Calculations with PBEsol in GPAW 26.7.0 search 15 films that contain tantalum for a work function of 3.84 eV, within 0.04 eV. One candidate is calculated at a time. The mean nearest-neighbour distance of every candidate is known from earlier calculations. It is listed in the following table.

| candidate | crystal structure | film | mean nearest-neighbour distance (Å) |
|---|---|---|---|
| TaWMo(110) | I4mm | 4.5 Å | 2.569 |
| TaC(110) | – | 8 Å, Ta at the surface | 2.033 |
| TaGe2(001) | Fddd | 6.7 Å | 2.661 |
| Ta2AlC(11-20) | R-3m | 6.2 Å | 2.284 |
| TaNbW(001) | – | 14 Å, Nb at the surface | 2.744 |
| TaV3C2(10-10) | – | 10 Å, Ta at the surface | 2.010 |
| HfTaSi2(11-20) | R-3m | 5.5 Å | 2.516 |
| TiTaSi4(010) | Amm2 | 3.5 Å | 2.476 |
| TaNbC2(11-20) | P-6m2 | 9.1 Å | 2.152 |
| TaNbP2(100) | Imm2 | 6.6 Å | 2.448 |
| TaWC2(010) | C2/m | 6.2 Å | 2.084 |
| TaGa3(100) | – | 10 Å, Ga at the surface | 2.678 |
| TaMo(010) | Cmmm | 13.8 Å | 2.718 |
| Ta2Si(101) | I4/mcm | 3.9 Å | 2.579 |
| TaNb3O8(010) | Cmmm | 10.4 Å | 1.959 |

Earlier results for films that contain tantalum show that those with a larger mean nearest-neighbour distance mostly have a larger work function. This trend guided the choice of candidates.

TaC(110) is calculated first. Its work function comes out as 4.21 eV. The result is too high. The next crystal, TaNb3O8(010), has a smaller mean nearest-neighbour distance of 1.959 Å. It yields 3.79 eV. A straight line through the last two results puts the target at a mean nearest-neighbour distance of about 1.968 Å. Of the remaining candidates, TaV3C2(10-10) comes nearest, with 2.010 Å. It gives 3.83 eV. This crystal is the one sought. The search needed three runs in total.